Tuning the minimum direct gap of BaTiO3 (R3m) by biaxial strain in the (0001) plane

The biaxial strain in the (0001) plane giving a minimum direct gap of 4.57 eV ± 0.02 eV for BaTiO3 (R3m) is sought. Runs are made with HSE06 in VASP. The crystal structures had been relaxed beforehand with PBE. Only the settings -2, -1, 0, +1 and +2 % are available for calculation.

A first run at 0 % gives 4.49 eV. This is too low. The direction is not known from one run, so a second run is made at −2 %. It gives 4.23 eV. A straight line through the last two runs reaches the target at about +0.6 %. The nearest available setting, +1 %, gives 4.58 eV. The result lies within the tolerance of the target, so the search was ended after three runs.